Sifting through crystals of space group P-6m2 that contain hafnium for a given density of states near the Fermi level

The search here runs through 8 crystals of space group P-6m2 that contain hafnium, looking for a density of states near the Fermi level of 0.91 states/eV per atom within 0.03 states/eV per atom. Each candidate is calculated in turn with PBE, using Quantum ESPRESSO. The structures themselves come from an earlier relaxation with PBEsol.

Each candidate comes with a known mean atomic mass, shown in the following table.

```
candidate  mean atomic mass (u)
Hf2W2CN3                  97.34
YZrHf2                   134.28
ZrHfN2                    74.43
BaLu2Hf                  166.44
HfTa2NbN4                 86.17
HfW2MoN4                  87.27
Hf2NbMoN4                 75.23
Hf2Mo2CN3                 75.36
```

Among crystals of space group P-6m2 that contain hafnium, a higher mean atomic mass has mostly gone together with a higher density of states near the Fermi level in earlier results, and that pattern guides the search.

1. The search starts with HfW2MoN4, which gives 0.39 states/eV per atom.
2. To bring the value up, a crystal with a higher mean atomic mass is chosen: YZrHf2, at 134.28 u. It gives 0.91 states/eV per atom.

This crystal fits, and the search ends here.